## Selection of a crystal by density of states near the Fermi level from films that contain niobium

Which of 8 films that contain niobium comes to a density of states near the Fermi level of 0.97 states/eV per atom, within 0.02 states/eV per atom, was determined through successive LDA calculations in GPAW, one candidate per run. The candidates and their mean nearest-neighbour distance, as known from earlier calculations, are set out below.

| candidate | crystal structure | film | mean nearest-neighbour distance (Å) |
|---|---|---|---|
| NbAlRu2(110) | P4/mmm | 4.3 Å | 2.5372 |
| Nb2W7(001) | – | 14 Å, Nb at the surface | 2.7035 |
| Nb2GaC(10-10) | P6_3/mmc | 8.0 Å | 2.2578 |
| TaNbWC3(110) | I4mm | 4.4 Å | 2.0930 |
| TaNbC2(11-20) | R-3m | 7.8 Å | 2.1230 |
| TiNbGa2(110) | Pmmm | 4.5 Å | 2.7664 |
| NbAs2(100) | C2/m | 16.2 Å | 2.5866 |
| Nb2V3Si10(001) | – | 10 Å, Nb at the surface | 2.4721 |

Among films that contain niobium, a larger mean nearest-neighbour distance has in earlier results mostly gone with a higher density of states near the Fermi level, which served as a guide in choosing the next candidate.

The first candidate is TaNbWC3(110), whose density of states near the Fermi level comes out as 0.42 states/eV per atom. The result lies below the target, and the search moves to a larger mean nearest-neighbour distance. For Nb2W7(001) (2.7035 Å) the calculation yields 0.92 states/eV per atom. From the last two results, a linear estimate points to a mean nearest-neighbour distance of about 2.7645 Å. Among the crystals not yet calculated, TiNbGa2(110) lies nearest, at 2.7664 Å, and gives 0.98 states/eV per atom. This crystal is therefore the one that was sought, and the search ended there.